**Finding the right biaxial strain in its plane for a chosen maximum zone-centre phonon frequency without LO shift in CrCl3 (single layer)**

At which biaxial strain in its plane does the maximum zone-centre phonon frequency without LO shift of CrCl3 (single layer) reach 378.30 cm⁻¹, within 0.80 cm⁻¹? Calculations with PBEsol in VASP can answer this. Runs were possible at a fixed set of settings only. These were 0, +1, +2 and +3 %.

The first run is at +3 %. It gives 367.00 cm⁻¹. A value that is too low at an end of the range leaves just one direction to go. So the search moves to +2 %. This run gives 372.44 cm⁻¹.

A linear estimate puts the target at roughly +0.9 %. We try +1 %, the nearest setting, and get 377.78 cm⁻¹. That meets the target of 378.30 cm⁻¹, so the search is over.